The task is to find the biaxial strain in the (110) plane at which BaTiO3 (cubic perovskite) has a volume per atom of 13.517 Å³, within 0.030 Å³. The runs use PBE in VASP. The calculations can be done at 0, +0.8, +1.6 and +2.4 % and at no other setting.

A first calculation at 0 % yields 13.121 Å³. Because stretching a crystal usually gives it more volume and the current value is too low, the next setting to try is +0.8 %. This yields 13.273 Å³. Draw a straight line through the last two results. It meets the target at roughly +2.08 %. Next run: +2.4 %, giving 13.584 Å³. The target lies between the results at +0.8 % and +2.4 %. The next run is at +1.6 %, between them. It gives 13.428 Å³. The target of 13.517 Å³ sits between two neighbouring settings, +1.6 % and +2.4 %. Neither result is within the tolerance. The best available choice is +2.4 %, which gives 13.584 Å³. A linear estimate places the target at about +2.06 %.